### Screening crystals that contain tantalum for a specified mean nearest-neighbour distance

This section searches 13 crystals that contain tantalum for a mean nearest-neighbour distance of 2.040 Å, with a tolerance of 0.030 Å. We compute the mean nearest-neighbour distance of one candidate after another with PBEsol in VASP.

Before any calculation, we have the mean atomic mass of every candidate, as follows.

| candidate | mean atomic mass (u) |
|---|---|
| Ba2LaTaO6 (P4/mmm) | 69.1 |
| Ta6W (Fmmm) | 181.4 |
| LiTaO3 (C2/m) | 47.2 |
| TiTaCo2 (P4/mmm) | 86.7 |
| TaVRe (Imma) | 139.4 |
| TaNO (P2_1/c) | 70.3 |
| La2YTaO7 (Cmmm) | 60.0 |
| Hf2Ta2NbC5 (R-3m) | 87.2 |
| Ta3P2C (R32) | 102.8 |
| TaSnC2 (P6_3mc) | 80.9 |
| TaMo5N6 (C2/m) | 62.1 |
| TaVN2 (Amm2) | 65.0 |
| Ta3W3N4 (P4mm) | 115.0 |

Earlier calculations on crystals that contain tantalum reveal a trend: the crystals with a higher mean atomic mass mostly show a larger mean nearest-neighbour distance as well. The search follows this trend.

1. For TaSnC2, our first candidate, the calculation yields 2.100 Å.
2. We are above the target and move to TaNO, whose mean atomic mass of 70.3 u is lower. This gives 2.023 Å.

With this crystal the search reaches its goal. It takes two runs in all.